# How the pressure of TiC (rock salt) depends on isotropic strain: status of the search

The aim of this search is the isotropic strain that brings the pressure of TiC (rock salt) to 13.6 GPa within 2.0 GPa. All runs use PBEsol in the unnamed plane-wave code. My runs are restricted to -3, -2.5, -2, -1.5, -1, -0.5, +0.5, +1, +1.5, +2, +2.5 and +3 %.

My first calculation was at -0.5 %. The result is 4.1 GPa. The value so far was too low. Since compressing the lattice raises the pressure, I moved to -2.5 %, on the side this points to, and obtained 23.6 GPa. Drawing a straight line through the last two results, I estimate the target at roughly -1.47 %. I ran the closest available setting, -1.5 %, and got 13.3 GPa. That is close enough to the target of 13.6 GPa, and the search ends here.